Search among 17 films that contain chlorine for an ionisation energy of 6.406 eV, within 0.100 eV. Each candidate is calculated separately with HSE06@PBE, using GPAW 26.7.0. The structures used here are those relaxed with PBEsol.

The following table lists the band gap of each candidate, known from earlier calculations.

| candidate | crystal structure | film | band gap (eV) |
|---|---|---|---|
| LiCl(110) | rock salt | 9.0 Å | 6.27 |
| RbCl(110) | CsCl type | 8.2 Å | 5.45 |
| NaClO3(001) | P2_1/m | 6.2 Å | 6.89 |
| Cs2HfCl6(111) | Fm-3m | 5.9 Å | 5.93 |
| CaICl(111) | – | 8 Å, I at the surface | 5.59 |
| CsAgCl2(001) | – | 11 Å, Ag at the surface | 4.30 |
| BaPCl(010) | Cc | 4.7 Å | 2.03 |
| GaCl2(001) | Pnna | 9.5 Å | 4.86 |
| BiSeCl(001) | Pnma | 7.5 Å | 2.55 |
| ZnCl2(100) | Pna2_1 | 6.4 Å | 5.94 |
| CsTlICl(110) | P4mm | 6.8 Å | 4.00 |
| SrClF(11-20) | P6_3/mmc | 6.2 Å | 6.17 |
| Ba3Cl5F(10-10) | – | 14 Å, F at the surface | 6.23 |
| CdBiS2Cl(001) | Pnma | 6.3 Å | 2.07 |
| Si3Cl(0001) | – | 10 Å, H-capped, Cl at the surface | 1.35 |
| K4NaCl5(001) | I4/m | 6.1 Å | 6.21 |
| Mg3H2Cl2F2(100) | – | 7 Å, F at the surface | 5.95 |

Within films that contain chlorine, earlier results show that candidates with a larger band gap mostly have a higher ionisation energy. The next candidate is chosen accordingly. The first candidate is GaCl2(001). Its ionisation energy comes out at 7.620 eV. To lower the result, BiSeCl(001) is taken next, with a smaller band gap of 2.55 eV. It gives 6.395 eV. The result is within the tolerance, so this is the crystal that was looked for.